How the biaxial strain in the (001) plane is chosen to give FeCoB (Ima2) a wanted in-plane stress

Here it is shown how the biaxial strain in the (001) plane can be found at which the in-plane stress of FeCoB (Ima2) equals 6.79 GPa to within 0.70 GPa. Each run is a calculation with PBEsol in VASP. Runs are restricted to a fixed set of settings, namely -1.6, -0.8, +0.8 and +1.6 %.

First, the calculation is run at -1.6 %, giving -7.60 GPa. A value that is too low has been obtained. As more stretching needs more tensile stress, the next run is made at -0.8 %. This run yields -3.74 GPa.

By a linear estimate through the last two points, about +1.38 % would be needed. The run is therefore made at +1.6 %, the nearest available setting, and gives 7.09 GPa. The result is close enough to the target, 6.79 GPa, and no further runs are needed. In total, three runs were made.